## Finding the strain along [010] under uniaxial stress that gives Al2Ga4AsP5 (Pmm2) a target band gap

Using the unnamed code with PBEsol, we search for the strain along [010] under uniaxial stress at which Al2Ga4AsP5 (Pmm2) has a band gap of 1.292 eV, to within 0.007 eV. Runs can be done at -1.5, -1, -0.5 and 0 %, but not at any setting in between or beyond.

At 0 %, the first result is 1.331 eV.
The first run used the setting at one end of the range, and its value came out too high. That leaves only settings on one side, so the next run uses -0.5 %. It gives 1.288 eV.
That meets the target of 1.292 eV. The search is complete after two runs.